The aim is to find the biaxial strain in its plane at which GeSe (single layer) has a band gap of 1.102 eV, to within 0.030 eV. Calculations were carried out with PBEsol+SOC in FLEUR. All calculations start from structures relaxed with PBEsol. Calculations are available only at -1.5, 0, +1.5 and +3 %.

The value obtained at 0 %, the starting point, is 0.809 eV.
A second run at +1.5 % is needed to find the direction, since the value so far is too low. It returns 0.981 eV.
Fitting a straight line to the two most recent points suggests about +2.6 %. The closest setting that can be used is +3 %, where the result is 1.099 eV.
This result is close enough to the target, within the stated tolerance, and the search ends at this point.